This search concerns NiW (P4/mmm): which biaxial strain in the (001) plane brings its strain normal to the plane to -1.649 %, within 0.200 %? Each run is a calculation with rSCAN in VASP. The runs are restricted to the settings -1.6, -0.8, +0.8 and +1.6 %. Intermediate values cannot be computed.

The first run, at +0.8 %, gives -0.922 %.

The value obtained is too high. Physically, a crystal that is stretched in a plane usually gets thinner across it. The search accordingly proceeds to +1.6 %, with a result of -1.774 %.

This value meets the tolerance, and no further runs are needed.

By interpolation between the runs, the exact value of -1.649 % corresponds to about +1.483 %.